## Finding the biaxial strain in the (0001) plane that gives WMoSe2S2 (P3m1) the wanted volume per atom

At what biaxial strain in the (0001) plane does the volume per atom of WMoSe2S2 (P3m1) come to 18.29 Å³, within 0.03 Å³? This is settled by calculations with GPAW using PBE+D3(BJ). Only the settings -1, -0.5, 0, +0.5 and +1 % are accessible to the calculations, which restricts the comparison to these points.

Starting at 0 %, one obtains 18.45 Å³. The result so far was too high, and since stretching a crystal usually gives it more volume, the next run used -1 %, which gave 18.14 Å³. Drawing a straight line through the last two points suggests roughly -0.52 %, so the run is made at the nearest setting, -0.5 %, which yields 18.29 Å³. This lies within the tolerance, and the search ended there.